### Transverse strain of Nb3Ga (Pm-3n) as a function of strain along [001] under uniaxial stress

This section finds the strain along [001] under uniaxial stress giving Nb3Ga (Pm-3n) a transverse strain of −0.4 %, within 0.1 %, using PET-OMAD-S calculations in UPET 0.3.1. Calculations are available only at -3, -1.5, +1.5 and +3 %.

A first calculation at −1.5 % gives 0.5 %.

+1.5 % is chosen next. The value so far is too high, and a crystal that is stretched in one direction usually shrinks across it. The run with +1.5 % gives −0.4 %.

This value meets the target within the tolerance, and the search is finished after two runs.